**Finding the pressure at which In2Ag2Au3Sn3 (Pm) reaches a wanted volume per atom**

Using VASP 6.6.1 with r2SCAN, we search for the pressure at which the volume per atom of In2Ag2Au3Sn3 (Pm) equals 22.7 Å³, allowing 0.1 Å³. Runs can be performed at 0, 1.5, 3 and 6 GPa, but not at any intermediate setting.

At 1.5 GPa, the first result is 22.2 Å³. Because pressure lowers the volume per atom, a value that is too low points toward 0 GPa. That run gives 22.7 Å³. The result falls within the tolerance, and no further runs are needed.